**Density of TiO2 (P4_2/mnm) as a function of share of Ti replaced by Si**

This section searches for the share of Ti replaced by Si that gives TiO2 (P4_2/mnm) a density of 4.113 g/cm³, with a tolerance of 0.010 g/cm³. All runs use rigid-ion Morse, as implemented in LAMMPS. The available settings are limited to 0, 25, 50, 75 and 100 %.

The search begins at 25 %, with a result of 4.174 g/cm³. The result is too high. With only one point the direction is unknown, so the next run is at 75 %, giving 4.055 g/cm³. A straight line through the two latest runs meets the target at roughly 51 %. The next run is therefore at 50 %, the nearest available setting, giving 4.109 g/cm³. This meets the target of 4.113 g/cm³ within the tolerance, and no further runs are needed.

The complete sequence of runs described above is given in the following table.

```
share replaced (%)  density (g/cm³)
25                            4.174
75                            4.055
50                            4.109
```